Which of 9 crystals that contain zirconium has a formation energy of -0.5837 eV/atom, within 0.1000 eV/atom? Candidates are calculated one after another with SevenNet-0, run in SevenNet. For guidance, the already known mean atomic mass of every candidate is tabulated below.

```
candidate           mean atomic mass (u)
ZrHfIn2Si2 (P-3m1)                    93
Zr6Al2CO (C2/m)                       63
Zr3HfO8 (P1)                          48
ZrTaSi4 (C2/m)                        64
ZrSiO4 (Pmma)                         31
ZrNbO4 (Pmmm)                         41
ZrHfSi2 (Pmc2_1)                      81
ZrTaNbO6 (P3m1)                       51
ZrWC2 (P-6m2)                         75
```

The choice was guided by earlier results for crystals that contain zirconium: where the mean atomic mass is higher, the formation energy is mostly higher as well.

1. A first calculation, for ZrNbO4, gives -2.8568 eV/atom.
2. Since the last value falls short of the target, a candidate with a higher mean atomic mass is chosen. ZrWC2 (75 u) gives -0.1741 eV/atom.
3. A linear estimate from the last two results places the target near a mean atomic mass of 70 u. The closest remaining candidate, ZrTaSi4 at 64 u, gives -0.5349 eV/atom.

This crystal matches the target, so the search is stopped. Total: three runs.